The aim here is to find the thickness of a film with (100) faces at which CaMnSn (P4/nmm) attains a work function of 3.49 eV, to within 0.01 eV. The answer comes from calculations with PBEsol, run in GPAW with local orbitals. Within this study, a crystal can be computed at 4.4, 6.7, 8.9 and 11.1 Å only.

A first calculation at 8.9 Å yields 3.45 eV. The value falls short of the target. Since one point alone gives no direction, a further run follows at 6.7 Å, yielding 3.37 eV.

The step took the value further from the target, so 11.1 Å, on the opposite side, is tried next. It returns 3.49 eV. This meets the target within the tolerance, and three runs were needed in all.